Tuning the volume per atom of HfO2 (P4_2/nmc) by strain along [110] under uniaxial stress

This section finds, by r2SCAN calculations in the unnamed code, the strain along [110] under uniaxial stress at which the volume per atom of HfO2 (P4_2/nmc) comes within 0.010 Å³ of 11.158 Å³. Calculations are available only at -1, 0, +1 and +2 %.

The search begins at 0 % with a result of 11.093 Å³. It is known that stretching a crystal usually gives it more volume. As the value so far is too low, the search continued with +1 %. The result was 11.159 Å³. The deviation from the target 11.158 Å³ is within the tolerance, so the search stops here. The setting for exactly 11.158 Å³, interpolated from the runs, is about +0.98 %.